This study searches for the biaxial strain in the (010) plane that brings the strain normal to the plane of ScTaO4 (Pc) to -0.717 %, to within 0.100 %, using r2SCAN calculations in VASP. Only the settings -2, -1, +1 and +2 % were available for the runs.

The search begins at -2 %, with a result of 1.390 %.
At this point the result is too high. It is known that a crystal that is stretched in a plane usually gets thinner across it. This points the search toward -1 %, where the value is 0.716 %.
From the last two runs, a linear estimate puts the target at about +1.1 %. The closest setting available is +1 %, and there the result is -0.685 %.
This is within the tolerance of the target, so the search ends here.